# Selecting from crystals that contain indium by band gap

The question here is which of 13 crystals that contain indium has a band gap of 2.19 eV, within 0.09 eV. The band gap was calculated with r2SCAN in the unnamed plane-wave code, for one candidate at a time. We did not relax the structures again. They had already been relaxed with PBEsol.

The following table gives the known mean atomic mass of each candidate.

| candidate | structure | mean atomic mass (u) |
|---|---|---|
| In3Ag3AuSb | Pmm2 | 123.3 |
| In7SbAs6 | R3m | 98.2 |
| Al5In3As8 | Cm | 67.4 |
| Al3In2As2P3 | Cm | 55.3 |
| AlIn2SbP2 | Imm2 | 73.4 |
| In6S7 | P2_1/m | 70.3 |
| AlIn2AsN2 | Pm | 59.9 |
| Sc3GaIn2N6 | C2/m | 43.2 |
| Al9In3S14 | Pm | 39.9 |
| GaIn4P5 | R3m | 68.4 |
| Al2GaInN4 | I-4 | 36.8 |
| InSn | NiAs type | 116.8 |
| Ga2In2SbP3 | Cm | 73.0 |

Earlier results for crystals that contain indium show that those with a higher mean atomic mass mostly have a smaller band gap. We use this to guide the choice of candidates.

For the first candidate, Al3In2As2P3, the calculation yields a band gap of 1.37 eV. This is below the target, so we turned to Al2GaInN4, whose mean atomic mass of 36.8 u is lower. Its result is 2.55 eV. The linear estimate based on the last two results is a mean atomic mass of about 42.4 u. We therefore calculated Sc3GaIn2N6, whose mean atomic mass of 43.2 u is the closest among those left, and obtained 2.21 eV. That matches the target of 2.19 eV, so this is the crystal sought, found after three runs.